The question was which of 13 films that contain silicon has a work function of 4.55 eV, within 0.08 eV. The work function had to be calculated with optB88-vdW in CP2K for one candidate at a time.

From earlier calculations, the mean nearest-neighbour distance of every candidate is already known. The values are as follows.

```
candidate	crystal structure	film	mean nearest-neighbour distance (Å)
Hf3TiSi4(100)	–	14 Å, Ti at the surface	2.55
ZrSi(100)	Pnma	6.9 Å	2.58
CoPt2IrSi4(100)	–	7 Å, Co at the surface	2.31
CoNi3Si4(001)	–	11 Å, Co at the surface	2.28
NiPt2IrSi4(100)	–	7 Å, Ni at the surface	2.34
PtIrSi2(100)	–	7 Å, Ir at the surface	2.37
Ni5Pd5Pt2Si5Ge3(100)	–	8 Å, Pt at the surface	2.35
SrSi2(100)	I4_1/amd	6.6 Å	2.61
Ni3PtSi4(001)	–	11 Å, Pt at the surface	2.30
Ta2Ni5Pd5Si5Ge3(100)	–	8 Å, Ta at the surface	2.39
PdSi(001)	Pnma	9.1 Å	2.44
HfNi3Si4(001)	–	11 Å, Hf at the surface	2.34
ScHf3Si4(100)	–	14 Å, Sc at the surface	2.57
```

The search was guided by a trend seen in earlier results for films that contain silicon, namely that a larger mean nearest-neighbour distance mostly comes with a smaller work function.

I began with Hf3TiSi4(100), whose work function came out as 3.38 eV.

As the value was too low, I moved to Ta2Ni5Pd5Si5Ge3(100), whose mean nearest-neighbour distance of 2.39 Å is smaller. It gave 4.50 eV.

This is the crystal sought. The search took two runs in total.